At which pressure does the lattice parameter a of Al2GaAs2P (P3m1) reach 3.9626 Å, give or take 0.0020 Å? Calculations with GFN1-xTB in tblite can answer that. The choice is limited to the settings that can actually be calculated, namely 0, 0.5, 1 and 2 GPa.

To begin with, a run at 0 GPa gives 3.9770 Å. Physics gives a clear hint here, since pressure usually shortens the lattice parameters. As the value so far is too high, the next step is 1 GPa, which yields 3.9572 Å. A linear estimate from the last two runs points to about 0.73 GPa. The nearest setting we can use is 0.5 GPa, and it gives 3.9668 Å. The target of 3.9626 Å turns out to lie in a gap between two neighbouring settings, 0.5 GPa and 1 GPa. Neither result is within the tolerance, so no setting qualifies. The closer one is 0.5 GPa, with 3.9668 Å, and a straight-line estimate between them places the target at about 0.72 GPa.